**A screen of crystals that contain tellurium for a target band gap**

The question is which of 13 crystals that contain tellurium has a band gap of 1.914 eV, within 0.090 eV. The band gap is calculated for one candidate at a time with PBE0@PBE in GPAW. Before these calculations, all structures were relaxed with PBEsol. The following table lists each candidate with its mean atomic mass.

\begin{tabular}{lrr}
\hline
candidate & structure & mean atomic mass (u) \\
\hline
NaTlSb2Te4 & C2/m & 122.66 \\
Mg2Zn4Te3S3 & P3m1 & 65.76 \\
GaTlTeSe & Pm & 120.17 \\
Mg2Cd4Te3S3 & P3m1 & 81.44 \\
MgZn5Te6 & P3m1 & 93.07 \\
MgTe & rock salt & 75.95 \\
MgCdTeS & Pmm2 & 74.09 \\
Cd2TeSe & Cm & 107.85 \\
Sr2CdTeO6 & C2/m & 51.12 \\
GaAgTe2 & I-42d & 108.20 \\
Mg2Cd4Te5Se & Pmm2 & 101.27 \\
Mg8TeSeS6 & Pm & 37.09 \\
LiInTe2 & I-42d & 94.24 \\
\hline
\end{tabular}

Among crystals that contain tellurium, a higher mean atomic mass mostly goes with a smaller band gap. This rule comes from earlier results. It is used to pick the next candidate. The search starts with Mg8TeSeS6. The result is 3.625 eV. This is above the target. The next candidate should have a higher mean atomic mass. The choice is MgZn5Te6 (93.07 u), which gives 2.921 eV. The value is too high. The search moves to a higher mean atomic mass. For GaTlTeSe, with 120.17 u, the result is 1.306 eV. If the last two results are joined by a straight line, the target corresponds to a mean atomic mass of roughly 109.97 u. Among those not yet calculated, GaAgTe2 (108.20 u) is nearest, and the result is 1.765 eV. The linear estimate from the last two results is a mean atomic mass of roughly 104.31 u. Mg2Cd4Te5Se, with 101.27 u, is the closest of those left, and its result is 2.586 eV. The last two results, joined by a straight line, suggest a mean atomic mass of about 106.94 u. Among those left, Cd2TeSe (107.85 u) is closest, and it gives 1.918 eV. The target of 1.914 eV is met by Cd2TeSe, with 1.918 eV. The search used six runs.